This entry records a search for the strain along [1-100] under uniaxial stress at which Mg2GaNi3 (R-3m) has a volume per atom of 13.65 Å³, to within 0.02 Å³. All runs use PBEsol in VASP. It should be recorded that runs were possible at 0, +1.5, +3 and +4.5 % and at no other settings.

Starting at 0 %, the calculation yielded 13.45 Å³. Since the value so far is too low and stretching a crystal usually gives it more volume, the search continued with +1.5 %. This run gave 13.55 Å³. The last two results, joined by a straight line, indicate roughly +3.0 %. At +3 %, the closest setting, the result was 13.66 Å³. The result agrees with the target of 13.65 Å³ within the tolerance, so no further runs are needed. The search took three runs.